We want a crystal with a transverse speed of sound of 4.91 km/s, within 0.20 km/s, from a list of 12 crystals of space group C2/m. Method: r2SCAN, program: unnamed code, one candidate per run. The mean atomic mass of each candidate is already known:

| candidate | mean atomic mass (u) |
|---|---|
| Tl2CuAuO2 | 117 |
| SiC | 20 |
| Si5Ge | 36 |
| IrGe | 132 |
| Si3GeO8 | 24 |
| NbO2 | 42 |
| Al3Cu | 36 |
| ZnWO3 | 59 |
| Cs2LiGaH4F2 | 38 |
| MoP2 | 53 |
| Sc2InCu3O6 | 41 |
| CdPbS2 | 96 |

Among crystals of space group C2/m, a higher mean atomic mass mostly goes with a lower transverse speed of sound in earlier results. We use that to guide the choice.

1. SiC goes first and gives 7.40 km/s.
2. Too high, so we chose ZnWO3, with a higher mean atomic mass of 59 u. It gives 2.37 km/s.
3. Going by a linear estimate, the target sits at a mean atomic mass of about 39 u. We ran Cs2LiGaH4F2 (38 u), the closest left, and got 1.85 km/s.
4. The result for Cs2LiGaH4F2 goes against the guide, so there is more at play than mean atomic mass. We keep going. Since the value is too low, the search moves to a lower mean atomic mass. The next candidate is Si3GeO8, with 24 u. It gives 6.49 km/s.
5. The last result is above the target, so the search moves to a higher mean atomic mass. Si5Ge, with 36 u, gives 4.82 km/s.

That matches 4.91 km/s within the tolerance, so this is our crystal.